Search for the strain along [001] under uniaxial stress that sets the mean nearest-neighbour distance of Fe2Co3Pt3 (P-4m2)

The aim is to find the strain along [001] under uniaxial stress at which Fe2Co3Pt3 (P-4m2) has a mean nearest-neighbour distance of 2.616 Å, within 0.001 Å. The mean nearest-neighbour distance is calculated with PBE in VASP. Calculations are available only at -2.4, -1.2, 0, +1.2 and +2.4 %.

The first run, at 0 %, gives 2.605 Å. So far the value is too low. The next setting, +1.2 %, is chosen on the side indicated by the fact that stretching a crystal usually moves its atoms apart, and it gives 2.610 Å. A straight line through the last two runs reaches the target at about +2.6 %. The nearest available setting is +2.4 %, which gives 2.616 Å. This run is within the tolerance, and the search concludes after three runs.